Task: find the biaxial strain in the (100) plane at which the minimum direct gap of BiVO4 (I4_1/amd) reaches 3.778 eV, within 0.009 eV. Calculations with HSE06 in VASP 6.6.1 answer this. Permitted settings for the runs are -1.6, -0.8, 0, +0.8 and +1.6 %. Intermediate values are not available.

The search begins at 0 %, with a result of 3.862 eV.

This is too high, and one run does not show which direction lowers it. A second run at -1.6 % gives 3.776 eV.

This is close enough to 3.778 eV. The search is complete.

The interpolated setting for exactly 3.778 eV is about -1.563 %.